The task was to find a crystal with a minimum direct gap of 3.82 eV, within 0.10 eV, among 11 crystals of space group Imma. Calculations used PBE in SIESTA 5.4.2, one crystal after another. The geometries came from an earlier relaxation with PBEsol. We already had the mean atomic mass of all candidates. Here it is.

| candidate | mean atomic mass (u) |
|---|---|
| MgGa2O4 | 32.5 |
| ZnCdSb2O7 | 48.5 |
| Nb2ZnCdO7 | 43.2 |
| MgZnSiO4 | 26.0 |
| LaAlO3 | 42.8 |
| Mg2ZrO4 | 29.1 |
| NaAlH2CO5 | 14.4 |
| Ta2ZnCdO7 | 59.2 |
| ScAl2InN4 | 33.7 |
| BaZrPb2O7 | 68.6 |
| BaZrPb2Se7 | 108.7 |

The choice followed earlier results for crystals of space group Imma. In these, the minimum direct gap was mostly smaller where the mean atomic mass was higher.

We started with BaZrPb2O7. It gave 0.59 eV.

Below the target. A crystal with a lower mean atomic mass was needed. We took NaAlH2CO5 (14.4 u), which gave 5.17 eV.

The linear estimate gave a mean atomic mass of about 30.4 u. Mg2ZrO4, at 29.1 u, was the nearest candidate left. Its result was 3.88 eV.

This crystal met the target of 3.82 eV. The search ended.